### Selecting from crystals that contain oxygen by volume per atom

Given 12 crystals that contain oxygen, we look for one whose volume per atom equals 15.404 Å³ within 0.300 Å³, calculating candidates one by one with CHGNet 0.3.0 in the chgnet package.

Each candidate's mean atomic mass, known in advance, is given below.

| candidate | structure | mean atomic mass (u) |
|---|---|---|
| KLaZrSnO6 | I-4 | 48 |
| NaLaO2 | I4_1/amd | 48 |
| SrO | rock salt | 52 |
| Sr2MnGeO6 | P-3m1 | 40 |
| TaAgO3 | P4/mbm | 67 |
| Mg3CdO4 | Pm-3m | 31 |
| CoPtSeO | R3m | 87 |
| Cd2As2O7 | C2/m | 44 |
| SiGe2SnO8 | P-1 | 35 |
| La2ScFeO6 | R-3 | 47 |
| Ba3WO6 | R-3 | 69 |
| ZnCd5O6 | P-6m2 | 60 |

For crystals that contain oxygen, earlier results indicate that the volume per atom is mostly larger where the mean atomic mass is higher. The choice of candidates follows this trend.

The first run concerns Mg3CdO4 and gives 10.972 Å³. The result falls short of the target. We therefore choose ZnCd5O6, whose mean atomic mass is higher (60 u), and obtain 15.389 Å³. The result meets the target of 15.404 Å³, so this is the crystal that was looked for.